**Young's modulus across crystals that contain zinc: a screening study**

Which of the 13 crystals that contain zinc reaches a Young's modulus of 53 GPa, within 4 GPa? To answer this, PBEsol calculations in VASP are run for one candidate at a time. Each candidate's volume per atom, known from earlier calculations, appears in the following table.

```
candidate	volume per atom (Å³)
ZnBeS2 (P3m1)	16.69
Zn2TeSe (R3m)	25.15
ZnCuO2 (P4/mmm)	9.44
ZnAlSbTe (R3m)	28.66
Mg2Zn4Te3S3 (Cm)	24.75
ZnSiBiSb (I2_12_12_1)	28.61
Zn3CdTe2Se2 (P3m1)	26.58
MgZnGeO4 (Imma)	10.23
Zn4Te2SeS (P-42m)	24.23
ZrZn4As2P2 (P4/mmm)	19.24
Zn4CdSe3S2 (I-4m2)	22.12
Mg3ZnS2O2 (Cmmm)	13.72
ZnTeO4 (P2/c)	11.22
```

Among crystals that contain zinc, a larger volume per atom has mostly gone with a lower Young's modulus in earlier results. The choice of candidates follows this trend.

Starting with ZnTeO4, the calculation gives 161 GPa.

The value lies above the target, so the search turns to a larger volume per atom and takes Zn2TeSe, at 25.15 Å³. This gives 67 GPa.

Drawing a straight line through the two latest results gives a volume per atom of about 27.22 Å³. Among the remaining crystals, Zn3CdTe2Se2 (26.58 Å³) is nearest, with a result of 54 GPa.

This crystal is the one the search was looking for, found after three runs.